# Crystals that contain boron: selection of a crystal with a given Young's modulus

This search concerns 10 crystals that contain boron, of which one with a Young's modulus within 10.00 GPa of 506.05 GPa is to be found. Each candidate is evaluated separately in UPET 0.3.1 with PET-OMat-S. The table below lists the mean nearest-neighbour distance of the candidates, as determined in earlier calculations.

```json
[
  {"candidate": "AlB3N4 (Amm2)", "mean nearest-neighbour distance (Å)": 1.6057},
  {"candidate": "HgGeB2C (Pmn2_1)", "mean nearest-neighbour distance (Å)": 1.9529},
  {"candidate": "EuB6 (Pm-3m)", "mean nearest-neighbour distance (Å)": 1.8682},
  {"candidate": "ScGaInBN4 (P2/m)", "mean nearest-neighbour distance (Å)": 1.7052},
  {"candidate": "Sc6SiSnB (P-6)", "mean nearest-neighbour distance (Å)": 2.7042},
  {"candidate": "Cd3Ge3B2C2 (P-6m2)", "mean nearest-neighbour distance (Å)": 2.2166},
  {"candidate": "Al2Ga3In4BSb10 (C2)", "mean nearest-neighbour distance (Å)": 2.6469},
  {"candidate": "Fe3NiB4 (Pm)", "mean nearest-neighbour distance (Å)": 1.9623},
  {"candidate": "Fe2NiPdB2 (Cm)", "mean nearest-neighbour distance (Å)": 2.1013},
  {"candidate": "GaB5P6 (P31m)", "mean nearest-neighbour distance (Å)": 2.0060}
]
```

For crystals that contain boron, earlier results indicate that the Young's modulus is mostly lower where the mean nearest-neighbour distance is larger. The candidates are chosen on this basis. EuB6 was calculated first and yielded 217.76 GPa. As the last result is too low, AlB3N4, with a smaller mean nearest-neighbour distance (1.6057 Å), was calculated next and gave 504.09 GPa. The target of 506.05 GPa is thereby met within the tolerance, and this crystal is identified as the one sought.